**Adjustment of isotropic strain to reach the required volume per atom of SiC (zinc blende)**

The objective was a volume per atom of 10.32 Å³ (tolerance 0.05 Å³) for SiC (zinc blende), adjusted through the isotropic strain. Runs were done in the unnamed code with r2SCAN. Runs were restricted to 0, +0.5, +1, +1.5, +2, +2.5 and +3 %.

The starting point was +2 %. The result was 10.97 Å³. The last result was too high. The next setting, +1.5 %, was chosen on the side indicated by the fact that a stretched lattice has more volume per atom. It gave 10.81 Å³.

A linear estimate from the last two results put the target at about −0.03 %. The run was made at 0 %, the closest setting, and gave 10.33 Å³. This was within the tolerance, and the search ended after three runs.

A complete log of the runs, in order of execution, follows.

<table>
<tr><th>strain (%)</th><th>volume per atom (Å³)</th></tr>
<tr><td>2</td><td>10.97</td></tr>
<tr><td>1.5</td><td>10.81</td></tr>
<tr><td>0</td><td>10.33</td></tr>
</table>